The question is which biaxial strain in the (110) plane gives ScNbSn4 (I422) a density of 7.249 g/cm³, allowing a deviation of 0.010 g/cm³. I answer it with VASP 6.6.1, at the PBEsol level. Only the settings -1.5, -0.75, 0, +0.75 and +1.5 % are open to calculation.

At +0.75 % the result is 7.327 g/cm³.

The value so far is too high. Since stretching a crystal usually lowers its density, I move to +1.5 %, which gives 7.255 g/cm³.

This is within the tolerance, so I stop here.